Exercise: find the strain along [0001] under uniaxial stress for which the volume per atom of Mn3Ga2Co6Sn (P-3m1) equals 11.543 Å³ to within 0.020 Å³. We use PBEsol, as implemented in VASP 6.6.1. Runs are possible only at the settings -3.6, -2.4, -1.2 and 0 %.

Step 1: run at 0 %. The value is 11.736 Å³. Physics helps here: stretching a crystal usually gives it more volume. The current value is too high. So we move to -1.2 %. Its result is 11.658 Å³. We keep going in the same direction, to -2.4 %. The value there is 11.579 Å³. The last step went the right way, but not far enough. We continue to -3.6 %. This gives 11.500 Å³. The settings -3.6 % and -2.4 % are neighbours. The target 11.543 Å³ lies between their results. Neither result is within the tolerance, however. The closer of the two is -2.4 %, with 11.579 Å³. A straight line between the two results reaches the target at about -2.9 %.